Using VASP with rev-vdW-DF2, several runs were made to find the pressure at which ReWS4 (P-6m2) has a density of 8.50 g/cm³, allowing a difference of 0.04 g/cm³. Calculations can only be carried out at the following settings: 0, 2, 4 and 6 GPa.

The value at 0 GPa, the first setting tried, is 7.74 g/cm³. At this stage the value is too low. Since pressure raises the density, the search moved to 2 GPa, and the calculation there gave 8.07 g/cm³.

Following a straight line through the last two points, the target should be reached at about 4.6 GPa. At 4 GPa, the closest setting available, the result is 8.30 g/cm³. A linear estimate from the last two runs gives about 5.7 GPa. The next run is therefore made at 6 GPa, the nearest available setting, and gives 8.50 g/cm³. Since this lies within the tolerance, no further runs are needed.